Search among crystals that contain silicon for a set minimum direct gap

This entry records a search among 10 crystals that contain silicon for one with a minimum direct gap of 0.846 eV, within 0.200 eV. Candidates are calculated one after another with PBEsol, using CP2K 2026.2. These calculations start from structures that had already been relaxed with r2SCAN. The mean atomic mass of each candidate is already known and is listed below.

```
candidate,mean atomic mass (u)
CuSi2N3 (Cmc2_1),26.96
ZrSiPb2O6 (Amm2),62.97
Cd4SiGeO8 (P2/m),48.45
CdCu2SiTe3Se (Cm),91.17
Al2Ga2SiO8 (C2/m),26.88
Y12SiO20 (I23),42.88
ZrHfSi2O8 (Amm2),37.82
SiGe (P-3m1),50.36
Ca2SiO4 (I4/mmm),24.61
Si2CO6 (C222),18.24
```

Candidates are picked using a trend seen in earlier results for crystals that contain silicon, where a higher mean atomic mass mostly goes with a smaller minimum direct gap.

First, SiGe is calculated: 0.583 eV.

This is too low, so a crystal with a lower mean atomic mass is tried next: Cd4SiGeO8, whose mean atomic mass is 48.45 u. It gives 0.710 eV.

The search is complete after two runs, as this is the crystal sought.